This search looks for the biaxial strain in the (001) plane at which the in-plane stress of Si2SnO6 (C2) hits −0.416 GPa to within 0.090 GPa, using rigid-ion Morse as implemented in LAMMPS 22 Jul 2025. Only -1.5, -0.75, +0.75 and +1.5 % are available as settings for a run.

At +1.5 % the result is 0.846 GPa.

The current result is too high. It helps to recall that more stretching needs more tensile stress. Following that, we moved to +0.75 %, with a result of 0.422 GPa.

The linear estimate from the two latest results is about −0.73 %. At −0.75 %, the nearest available setting, the result is −0.440 GPa.

That is close enough to −0.416 GPa to count, so the search ends after three runs.